For ZnSnO3 (R3c), the biaxial strain in the (11-20) plane is sought at which the minimum optical phonon frequency amounts to 95 cm⁻¹, with a tolerance of 1 cm⁻¹. Calculations with r2SCAN in the unnamed code serve to find it. The settings open to calculation are restricted to 0, +1, +2 and +3 %.

A value of 100 cm⁻¹ results from the first run, at +2 %. This value is too high. Since a single run does not show in which direction to proceed, a second run is made at +1 %. It gives 105 cm⁻¹. A linear estimate from the last two runs places the target at about +3.0 %. The run is therefore made at +3 %, the nearest available setting, and yields 94 cm⁻¹. This value lies within the tolerance of the target, so the search is concluded after three runs.

A summary of every run described so far is provided below, with the runs listed in the order in which they were made.

\begin{tabular}{lr}
\hline
strain (\%) & min. optical phonon at Γ (cm⁻¹) \\
\hline
2 & 100 \\
1 & 105 \\
3 & 94 \\
\hline
\end{tabular}